A band gap of 0.8 eV, within 0.1 eV, is sought among 8 crystals that contain nitrogen. For this purpose, the candidates are calculated individually with GPAW at the LDA level. The structures used here were obtained from a previous relaxation with PBEsol. The mean atomic mass of each candidate is already known and is listed in the following table.

| candidate | structure | mean atomic mass (u) |
|---|---|---|
| VMo3N4 | P-6m2 | 49 |
| GaBAsN | Cm | 42 |
| ScAl3N4 | P3m1 | 23 |
| MgCN2 | R-3m | 16 |
| Sc2InN3 | P3m1 | 41 |
| ScAl3In2N6 | P3m1 | 37 |
| Hf3TiN4 | Pm-3m | 80 |
| MgMoN2 | P6_3/mmc | 37 |

Earlier results for crystals that contain nitrogen show that those with a higher mean atomic mass mostly have a smaller band gap. This was used to guide the choice of candidates. A first calculation is performed for Hf3TiN4 and yields a band gap of 0.0 eV. As the value falls short of the target, a candidate with a lower mean atomic mass is chosen, namely VMo3N4 (49 u), which yields 0.0 eV. A crystal with a lower mean atomic mass is required because the result lies below the target. ScAl3In2N6, with a mean atomic mass of 37 u, is calculated next and gives 0.8 eV. This crystal is thus the one sought, and no further candidates were calculated. In total, three runs were made.